# Matching a wanted effective hole mass among crystals that contain potassium

Which of 14 crystals that contain potassium has an effective hole mass of 0.89 mₑ, within 0.08 mₑ? We calculate the effective hole mass of one candidate at a time with PBEsol in VASP. The following table collects the minimum direct gap of each candidate, as known from earlier calculations.

| candidate | minimum direct gap (eV) |
|---|---|
| KZnInH6 (P-6m2) | 1.6 |
| K2SnSe3 (P-1) | 1.6 |
| KZr2BiO6 (Amm2) | 3.9 |
| K2SnO3 (Pnma) | 2.3 |
| KScZr2O6 (I-42m) | 3.2 |
| KLaZr2O6 (I-42m) | 3.7 |
| K3SbCl6 (Fm-3m) | 3.3 |
| K3ZnCl5 (I4/mcm) | 4.3 |
| KLiSnN2 (P-4m2) | 0.7 |
| KLaHf2S6 (P4/mmm) | 0.7 |
| K2Hg3Sn2S8 (C2) | 1.8 |
| CsKPb2Br6 (P4/mmm) | 1.4 |
| KAg2PS4 (I-42m) | 1.7 |
| K3BrO (Pm-3m) | 0.9 |

Earlier results for crystals that contain potassium show that those with a larger minimum direct gap mostly have a larger effective hole mass as well. This trend guides the choice of candidates.

The first candidate is K2SnSe3, and its effective hole mass comes out at 0.78 mₑ. To raise the value, we try KAg2PS4, with a minimum direct gap of 1.7 eV, which is larger. It returns 0.56 mₑ. The result for KAg2PS4 moves away from the target, against the rule of thumb, so the minimum direct gap is not all that counts. The search continues. Since the value lies below the target, we choose K2Hg3Sn2S8 for its larger minimum direct gap, 1.8 eV. Its result is 0.93 mₑ. This is the crystal the search is after, found after three runs.